Al2GaAs2P (I-4m2): mean nearest-neighbour distance against biaxial strain in the (001) plane

We look for the biaxial strain in the (001) plane that brings the mean nearest-neighbour distance of Al2GaAs2P (I-4m2) to 2.4234 Å. A deviation of 0.0010 Å is allowed. The method is GFN1-xTB, in tblite 0.8.0. The choice of setting is limited to 0, +1, +2 and +3 %.

At 0 %, the first run gives 2.4157 Å.

The result is too low. Recall that stretching a crystal usually moves its atoms apart. We therefore try +1 % and get 2.4232 Å.

The result is close enough to 2.4234 Å. The search ends after two runs.